We look for the thickness of a film with (001) faces at which CaTe (rock salt) has an electron affinity of 2.49 eV. A deviation of up to 0.01 eV is accepted. The calculations use HSE06 in VASP 6.6.1. The crystal structures had been relaxed beforehand with a different method, PBEsol. We can run calculations at the following settings only: 9.4, 12.6, 15.7 and 18.9 Å.

The first setting tried is 12.6 Å. The calculation gives 2.62 eV. The value so far is too high. The direction of change is not yet known. A run at 15.7 Å is made to find it. It gives 2.63 eV. The last step went the wrong way. The next run is at 9.4 Å, on the other side. It gives 2.49 eV. This is within the tolerance of the target. The search stops here.